The task is to identify, from 12 crystals of space group P3m1, a crystal whose elastic constant C13 equals 107.78 GPa within 6.00 GPa. I proceed candidate by candidate, calculating the elastic constant C13 with PBEsol in the unnamed plane-wave code. The following table summarises the mean nearest-neighbour distance of each candidate, taken from calculations carried out earlier.

| candidate | mean nearest-neighbour distance (Å) |
|---|---|
| MgCd3Te2Se2 | 2.687 |
| TiNbMo2N4 | 2.139 |
| Ge7Sn | 2.483 |
| TiCrSiC3 | 1.913 |
| Si7GeC8 | 1.891 |
| Zn3Cd3Se2S4 | 2.416 |
| In3SbAsP | 2.622 |
| Ga2BSbAs2 | 2.291 |
| ZnCd5Te4Se2 | 2.689 |
| Zr2Ta2CN | 2.204 |
| AlWN2 | 1.894 |
| Ti2NbCN2 | 2.124 |

Among crystals of space group P3m1, a larger mean nearest-neighbour distance has mostly gone together with a lower elastic constant C13 in earlier results, and I let this guide my choice.

1. For Ge7Sn, the first candidate, I obtain 28.15 GPa.
2. The result is below the target. Moving to a smaller mean nearest-neighbour distance, I took Ti2NbCN2, at 2.124 Å, which gives 191.30 GPa.
3. From the last two results, a linear estimate gives a mean nearest-neighbour distance of about 2.308 Å for the target. The candidate left with the closest mean nearest-neighbour distance is Ga2BSbAs2 (2.291 Å), and it gives 33.78 GPa.
4. The straight line through the previous two points meets the target at a mean nearest-neighbour distance near 2.213 Å. I chose Zr2Ta2CN, at 2.204 Å, as the nearest remaining candidate and found 110.83 GPa.

This crystal is the one sought, and four runs were enough to find it.